### Screening crystals that contain yttrium for a target Young's modulus

This search covers 15 crystals that contain yttrium. The target Young's modulus is 133.4 GPa, with a tolerance of 10.0 GPa. One candidate at a time is calculated with PBE, using the unnamed plane-wave code. The table below gives the volume per atom for each candidate. These values come from earlier calculations.

```
candidate     structure  volume per atom (Å³)
Y2Sc2InN5          C2/m                13.129
Y3ZnTlP4          P-43m                30.341
YAlO3               R32                11.643
YScGaN3            C2/c                12.211
Y2Si2O7          P2_1/m                13.188
YNiSb      half-Heusler                21.471
LiY6In            P-6m2                29.361
Y2O3               R-3c                14.778
Y2Sc3AlN6          C2/m                12.139
Y2ScBN4          I4/mmm                12.623
YCoO3              Pnma                10.475
Y3ScHg4           Im-3m                24.969
LiY6Al            P-6m2                28.356
Y4Bi3Sb           Pm-3m                31.249
YSc5N6             C2/m                12.037
```

Within crystals that contain yttrium, crystals with a larger volume per atom mostly show a lower Young's modulus. This comes from earlier results. It guides which candidate we try.

Y3ZnTlP4 is the first candidate. It gives a Young's modulus of 26.2 GPa. The value lies below the target. So the next candidate should have a smaller volume per atom. We take YNiSb, whose volume per atom is 21.471 Å³. The result is 138.8 GPa. YNiSb meets the target. Its value is 138.8 GPa.